## Search over biaxial strain in the (010) plane for the volume per atom of Al3GaO6 (Cm)

Search over biaxial strain in the (010) plane for Al3GaO6 (Cm). Goal: volume per atom = 9.39 Å³ within 0.04 Å³. Runs: PET-MAD-S 1.6, UPET. Runs are available only at -4.5, -3, -1.5 and 0 %.

Initial setting 0 %, result 9.69 Å³. Because stretching a crystal usually gives it more volume, a value that is too high calls for a step toward −3 %. Run at −3 %: 9.27 Å³. A line through the last two results gives about −2.1 %. Nearest setting is −1.5 %, result 9.48 Å³. Neither −3 % nor −1.5 % gives a value within tolerance, although the target of 9.39 Å³ lies between the two results and no setting exists between them. −1.5 % is nearer, at 9.48 Å³. Interpolated setting for the target: about −2.1 %.

Run list, in order of execution:

```
strain (%)  volume per atom (Å³)
0                           9.69
−3                          9.27
−1.5                        9.48
```